The target is a band gap of 4.350 eV for C (P6_3/mmc), with a tolerance of 0.020 eV. The setting to be varied is the biaxial strain in the (10-10) plane. All runs use G0W0@LDA in ABINIT. A prior relaxation with PBE provided the crystal structures. Only the settings -4.5, -3, -1.5 and 0 % can be computed. Values between them are not available.

A first calculation at 0 % yields 4.834 eV.

The value from the first run is too high. That run used the outermost setting, so nothing lies further in that direction. We therefore turn to -3 %, and obtain 4.512 eV.

On a linear estimate, the target lies at about -4.5 %. The nearest setting we can use is -4.5 %. There the value is 4.340 eV.

This is within the tolerance. No further run is needed.